Question: at which strain along [100] under uniaxial stress does the uniaxial stress of YScTi2O7 (C2) reach -2.59 GPa, within 0.20 GPa? Calculations with SevenNet-l3i5 in SevenNet are used to answer it. Runs are available only at -2, -1, +1 and +2 %.

At -1 %, the starting point, the result is -1.22 GPa. So far the value is too high, and more stretching needs more tensile stress. On that basis -2 % is next. Outcome: -2.53 GPa. The result meets the target (-2.59 GPa) within tolerance. Search complete.